In this exercise we ask at which strain along [010] under uniaxial stress the volume per atom of Al2GaN3 (Pm) reaches 10.81 Å³, within 0.01 Å³. We answer it with PET-MAD-S 1.6 calculations in UPET. Keep in mind that results can be obtained for -0.5, 0, +0.5 and +1 % only, so those are the settings we can check.

As a starting point we take −0.5 %, which gives 10.72 Å³. The value so far is too low. Since stretching a crystal usually gives it more volume, the next setting should be +0.5 %. It gives 10.78 Å³. A straight line through the last two runs reaches the target at about +1.00 %. The nearest available setting is +1 %, and it gives 10.81 Å³. That is close enough to the target of 10.81 Å³, and we can stop.